The mean nearest-neighbour distance of SnPb2O4 (P4_2/mbc) should come to 2.123 Å, within 0.001 Å. The question is which pressure achieves this. Runs with PBE in VASP 6.6.1 are used to find out. Only 0, 2, 4 and 6 GPa can be used. Other settings are not available for runs.

At 0 GPa, the first calculation gives 2.142 Å.
So far the result is too high. Since pressure usually brings the atoms closer together, the search moves to 2 GPa. That run gives 2.132 Å.
A straight line through the last two runs reaches the target at about 3.8 GPa. The nearest available setting is 4 GPa. It gives 2.123 Å.
This is within the tolerance. The search ends.